**Search for a prescribed surface energy among films with (10-10) faces**

Which of 9 films with (10-10) faces has a surface energy of 1.4 J/m², within 0.1 J/m²? We calculate the surface energy one candidate at a time with MACE-MPA-0 in MACE. Previously calculated mean nearest-neighbour distances of the candidates are given below.

```
candidate	crystal structure	film	mean nearest-neighbour distance (Å)
MgZnO2(10-10)	R-3m	3.5 Å	1.9949
LiGaPb2O6(10-10)	P-31m	18.7 Å	2.0192
LaZnNi(10-10)	P-62m	12.3 Å	2.7018
LaZnPd2(10-10)	P6_3/mmc	7.6 Å	2.7015
GaN(10-10)	wurtzite	11.2 Å	1.9067
AlN(10-10)	wurtzite	10.8 Å	1.8573
Al(10-10)	P6_3/mmc	9.9 Å	2.8258
MgTe(10-10)	wurtzite	15.8 Å	2.7761
NaNbS2(10-10)	P6_3/mmc	5.9 Å	2.5512
```

Earlier results show that films with (10-10) faces with a larger mean nearest-neighbour distance mostly have a lower surface energy. The selection follows this trend.

1. The first candidate, NaNbS2(10-10), gives 1.0 J/m².
2. The value is too low. LiGaPb2O6(10-10), with a smaller mean nearest-neighbour distance (2.0192 Å), gives 1.0 J/m².
3. Too low. A smaller mean nearest-neighbour distance is needed, so AlN(10-10) (mean nearest-neighbour distance 1.8573 Å) is calculated, giving 2.0 J/m².
4. Linear estimation suggests a mean nearest-neighbour distance of about 1.9544 Å. Among those left, MgZnO2(10-10) (1.9949 Å) is closest, with a result of 1.4 J/m².

This is the crystal sought, found after four runs.